You wanted to know which of the 12 crystals that contain molybdenum has an elastic constant C44 of 184.04 GPa, within 5.00 GPa. Since the elastic constant C44 has to be calculated for one candidate at a time, I ran them one after another with PET-MAD-S 1.6 in UPET.

Each candidate's formation energy was already available from earlier calculations, and the table below lists them.

```
candidate          formation energy (eV/atom)
VMoC2 (R3m)                              0.17
WMo3N4 (P-6m2)                          -0.48
TaMoC2 (P4/mmm)                         -0.31
TaMo2CN2 (P3m1)                         -0.59
Nb3Mo (Fm-3m)                           -0.03
NbWMo2 (Heusler)                        -0.09
Zr3WMo2N6 (P3m1)                        -0.93
ZrMoCN (R3m)                            -0.85
TaNbMoP3 (P3m1)                         -0.92
HfWMoC2 (R3m)                           -0.29
Al5AgWMo (P4/mmm)                       -0.07
HfMoSiN (R3m)                           -0.60
```

Among crystals that contain molybdenum, a higher formation energy has mostly gone with a lower elastic constant C44 in earlier results, which helped decide which candidate to try. The search began with TaMo2CN2, at 148.06 GPa. To bring the value up, the next candidate needed a lower formation energy, so I took ZrMoCN (-0.85 eV/atom), which gave 145.61 GPa. The result for ZrMoCN moved away from the target, against the rule of thumb, so the formation energy is clearly not all that counts. I carried on with the search from there. Being too low, the result pointed to a crystal with a lower formation energy. That was Zr3WMo2N6, at -0.93 eV/atom, with a result of 186.89 GPa. This is therefore the crystal the search was meant to find, reached after three runs.